The question is at which share of S replaced by Te the volume per atom of GaInS2 (R3m) reaches 30.9 Å³, within 0.5 Å³. We answer it with PBE+D3(BJ) calculations in the unnamed plane-wave code. Only the settings 0, 25, 50, 75 and 100 % can be used here, so any value in between has to be judged from these runs.

Starting at 75 %, we obtain 30.1 Å³. Too low. One run is not enough to know which way to go, so the next run is at 25 %. It gives 25.7 Å³. That moved away from the target. We switch to the other side and run at 100 %, which gives 32.4 Å³. The search ends without a match. Settings 75 % and 100 % are adjacent and bracket the target of 30.9 Å³, yet both miss the tolerance. Of the two, 75 % comes closest with 30.1 Å³. Interpolating linearly between them puts the target at roughly 84 %.